### A worked search through crystals of space group P4/mmm that contain sulfur for a given formation energy

Among 15 crystals of space group P4/mmm that contain sulfur, the one with a formation energy of -0.928 eV/atom is to be found, to within 0.040 eV/atom. The candidates are calculated one at a time in SevenNet 0.13.0 with SevenNet-l3i5.

For each candidate, the mean nearest-neighbour distance has been calculated before. The values are as follows.

| candidate | mean nearest-neighbour distance (Å) |
|---|---|
| Zn4Te2SeS | 2.67 |
| Pb2SeS | 3.06 |
| Sn2TeS | 3.06 |
| HfPbSO2 | 2.34 |
| CaRuSO2 | 2.21 |
| KNaTa2S6 | 2.62 |
| Hg4Te2SeS | 2.89 |
| LaAlGa2S6 | 2.58 |
| Mg4Te2SeS | 2.75 |
| K2TaNbS6 | 2.63 |
| Sn4Se3S | 2.97 |
| Zn6TeSe2S3 | 2.56 |
| TlBiSeS | 2.98 |
| Ge6TeSe2S3 | 2.76 |
| Cd4Te2SeS | 2.87 |

From earlier results it is known that, for crystals of space group P4/mmm that contain sulfur, the formation energy is mostly higher when the mean nearest-neighbour distance is larger. This rule, which is limited to crystals of space group P4/mmm that contain sulfur, is followed here.

To begin with, the formation energy of Hg4Te2SeS is calculated. It is 0.008 eV/atom.

The value is too high. The next candidate is therefore HfPbSO2, whose mean nearest-neighbour distance of 2.34 Å is smaller, and -2.007 eV/atom is found for it.

By a linear estimate through the last two points, a mean nearest-neighbour distance of about 2.63 Å would be needed. Of the candidates not yet calculated, K2TaNbS6 comes nearest, at 2.63 Å, and its result is -0.958 eV/atom.

This result lies within the tolerance, and the search among the crystals is stopped here after three runs.